### A target Young's modulus among crystals that contain aluminium

We seek a crystal with a Young's modulus of 124.9 GPa, within 6.0 GPa, among 9 crystals that contain aluminium. Each candidate is calculated in turn with r2SCAN+D3(BJ), using VASP 6.6.1.

For each candidate, earlier calculations provide the mean nearest-neighbour distance. They are summarised below.

```
candidate,structure,mean nearest-neighbour distance (Å)
Ga3AlN4,P-43m,1.9086
AlP,Pa-3,2.3090
AlGePS,P3m1,2.3180
Al2Au,antifluorite,2.5878
AlSb,zinc blende,2.6648
AlGaIn2N4,P-42m,1.9742
AlGaIn2Te4,P3m1,2.6920
AlP,zinc blende,2.3598
AlGaIn2Sb4,P3m1,2.7128
```

Earlier work on crystals that contain aluminium links the mean nearest-neighbour distance to the Young's modulus inversely. Where the mean nearest-neighbour distance is larger, the Young's modulus mostly falls. This guides the selection. The first candidate is Ga3AlN4. Its Young's modulus comes out as 292.3 GPa. The result is above the target. Moving to a larger mean nearest-neighbour distance leads to Al2Au, whose mean nearest-neighbour distance is 2.5878 Å. The calculation gives 123.4 GPa. With this result the sought crystal is found. The search is complete.